Our task is to locate the biaxial strain in the (0001) plane that brings the density of Zn3Cd5Se7S (R3m) to 5.283 g/cm³, within 0.020 g/cm³, by means of PET-OMat-S calculations in UPET 0.3.1. The admissible settings for a run are -3.6, -2.4, -1.2 and 0 %. No other values can be treated.

At -3.6 %, the initial run gives 5.406 g/cm³. As the value found so far is too high and stretching a crystal usually lowers its density, the search continues with -1.2 %. The result at this setting is 5.239 g/cm³.

Between -3.6 % and -1.2 % the target must be crossed. Accordingly we calculate at -2.4 % and find 5.321 g/cm³. The settings -2.4 % and -1.2 % are neighbours, and their results bracket the target of 5.283 g/cm³. Neither result, however, lies within the tolerance. The closer of the two is -2.4 %, with 5.321 g/cm³. A straight line between the two results reaches the target at about -1.8 %.